The aim is to find which of 10 crystals of the CsCl type has a density of 5.47 g/cm³, within 0.30 g/cm³. The density is calculated for one candidate at a time with PBEsol in ABINIT 10.8.3.

Below, the table lists the mean atomic mass of each candidate, which is already known.

```json
[
  {"candidate": "FePd", "mean atomic mass (u)": 81.1},
  {"candidate": "ScCd", "mean atomic mass (u)": 78.7},
  {"candidate": "CuPd", "mean atomic mass (u)": 85.0},
  {"candidate": "BaCd", "mean atomic mass (u)": 124.9},
  {"candidate": "AuW", "mean atomic mass (u)": 190.4},
  {"candidate": "ZnAu", "mean atomic mass (u)": 131.2},
  {"candidate": "WSi", "mean atomic mass (u)": 106.0},
  {"candidate": "ZrPt", "mean atomic mass (u)": 143.2},
  {"candidate": "ZrOs", "mean atomic mass (u)": 140.7},
  {"candidate": "ZrSi", "mean atomic mass (u)": 59.7}
]
```

The choice was guided by earlier results for crystals of the CsCl type, among which those with a higher mean atomic mass mostly also have a higher density.

For the first candidate, WSi, the result is 12.63 g/cm³.

The value lies above the target. The next candidate, ZrSi, has a lower mean atomic mass of 59.7 u and gives 5.61 g/cm³.

The result matches the target of 5.47 g/cm³ within the tolerance, so this crystal is the one sought.